Matching a desired density of states near the Fermi level among films that contain tantalum

Which of 11 films that contain tantalum has a density of states near the Fermi level of 0.283 states/eV per atom, within 0.030 states/eV per atom? To find out, the density of states near the Fermi level is calculated with PBE in VASP, one candidate at a time.

Previous calculations supply the starting point here, namely the mean nearest-neighbour distance of each candidate:

| candidate | crystal structure | film | mean nearest-neighbour distance (Å) |
|---|---|---|---|
| TaV(100) | Cmmm | 8.0 Å | 2.6058 |
| TaNbW3(110) | I4mm | 6.8 Å | 2.7214 |
| TaW2N3(10-10) | – | 8 Å, Ta at the surface | 2.0077 |
| HfTaWC3(001) | – | 10 Å, W at the surface | 2.1867 |
| Ta2VN3(11-20) | – | 9 Å, V at the surface | 2.1175 |
| Ta5Al4Ni6(110) | – | 11 Å, Al at the surface | 2.5358 |
| Ta2Nb3N5(010) | Amm2 | 22.2 Å | 2.1989 |
| Ta2Se(100) | P4/nmm | 6.7 Å | 2.6449 |
| HfTaC2(001) | – | 9 Å, Ta at the surface | 2.1888 |
| Ta5Ge2As3(100) | – | 9 Å, Ge at the surface | 2.5925 |
| Ta2Nb2CN3(11-20) | P3m1 | 6.0 Å | 2.1077 |

For films that contain tantalum, previous calculations show that those with a larger mean nearest-neighbour distance usually also have a higher density of states near the Fermi level, and the search makes use of this trend.

First in line is HfTaC2(001), with a calculated density of states near the Fermi level of 0.188 states/eV per atom.

That is too low, so the next candidate should have a larger mean nearest-neighbour distance: Ta2Nb3N5(010), with 2.1989 Å. It gives 0.263 states/eV per atom.

That is within the tolerance, so this crystal is the one the search was looking for, found after two runs.